Locating a crystal with a specified effective hole mass among crystals that contain scandium

Of 11 crystals that contain scandium, the aim was to identify one with an effective hole mass of 1.52 mₑ, to within 0.04 mₑ. The effective hole mass was obtained with mBJ in VASP, candidate by candidate. The crystal structures had been relaxed with PBE before these calculations were made. The band gap of each candidate was already known from earlier calculations and is listed below.

```
candidate,structure,band gap (eV)
ScAl2BiO6,R3,3.95
ScAlGaN3,Cmcm,2.79
Sc2AlGaN4,Pmm2,2.33
ScNbO4,P-4m2,2.82
YSc2Al2N5,C2/m,1.57
Sc7InN8,P2/m,1.37
YSc2InN4,I4/mmm,1.45
Sc3AlGa4S12,R3,2.16
ScGaAs2,R3m,1.46
Y2Sc2AlInN6,C2,2.03
Sc2AlGaN4,R3m,1.69
```

Previous results for crystals that contain scandium indicated that the band gap and the effective hole mass mostly rose together, with a larger band gap usually meaning a larger effective hole mass. This informed the selection.

The first candidate was YSc2InN4, whose effective hole mass came out as 0.61 mₑ.

To bring the value up, the search moved to a larger band gap: ScAlGaN3, with 2.79 eV, gave 0.54 mₑ.

For ScAlGaN3 the result went the wrong way, which showed that the band gap alone did not determine the outcome. The search was nevertheless continued. As the result lay below the target, ScAl2BiO6 was taken next for its larger band gap of 3.95 eV, and it gave 1.80 mₑ.

The result was too high. A candidate with a smaller band gap was therefore chosen, ScNbO4 at 2.82 eV, and it gave 1.50 mₑ.

The search therefore ended with this crystal, which came within the tolerance of the target.